For 15 crystals that contain niobium, the minimum direct gap is computed one by one with LAK using VASP 6.6.1, until a value of 4.25 eV within 0.10 eV is found. Structural relaxation was carried out in advance with PBEsol.

The following table gives the mean atomic mass, already known, for every candidate.

```
candidate,mean atomic mass (u)
Nb2O5 (Cmmm),38
LiNbO3 (C2/m),30
Na2TaNbO6 (R3),42
KNbO2 (P6_3/mmc),41
Li2NbBiO6 (R-3),41
LaNbO4 (Pmn2_1),49
Na2TaNbO6 (P4/mmm),42
Nb2O5 (Pmmn),38
LiNbO3 (C2/c),30
KNaTaNbO6 (Pmmm),43
NbBiO4 (Cmmm),61
TaNb2VO10 (P-4),41
NbNO (I4_1md),41
Sr2NbBiO6 (P4/mmm),57
Li2NbSbO6 (R3),32
```

The choice is guided by earlier results for crystals that contain niobium, in which the minimum direct gap is mostly smaller where the mean atomic mass is higher. Starting with Li2NbSbO6, the result is 3.75 eV. Too low a value calls for a lower mean atomic mass, and LiNbO3 (C2/m), with 30 u, is calculated next, yielding 4.24 eV. This is the crystal that was sought, and the search ends after two runs.